For ZrHf2O6 (P-3m1), we search for the pressure that brings the band gap to 4.129 eV, allowing a deviation of 0.010 eV. All runs use r2SCAN in VASP 6.6.1. Only the following settings are available for runs: 0, 5, 10 and 15 GPa.

The first run, at 0 GPa, gives 4.052 eV.

An initial calculation at the limit of the range gave a value below the target. Only settings in one direction are therefore left, and 5 GPa follows with 4.109 eV.

We moved in the right direction, but not far enough. The next run, at 10 GPa, gives 4.160 eV.

The available settings 5 GPa and 10 GPa are neighbours, and the target of 4.129 eV lies between their results, yet neither result is within the tolerance. The closest of the two is 5 GPa, with 4.109 eV. A straight line between the two results reaches the target at about 7.0 GPa.